This search looked for the share of Sn replaced by Ge that brought the mean nearest-neighbour distance of Si2SnC (R3m) to 2.091 Å, within 0.003 Å, using MACE-MPA-0 calculations in MACE. Only 0, 33.3, 66.7 and 100 % were available as settings for the runs.

At 66.7 %, the first result was 2.046 Å.

The value was below the target. With only one run the direction was unknown, so a second run followed at 33.3 %, giving 2.067 Å.

The direction was right, but the target was not yet reached, so 0 % came next and gave 2.092 Å.

The result matched the target of 2.091 Å within the tolerance, and no further runs were made.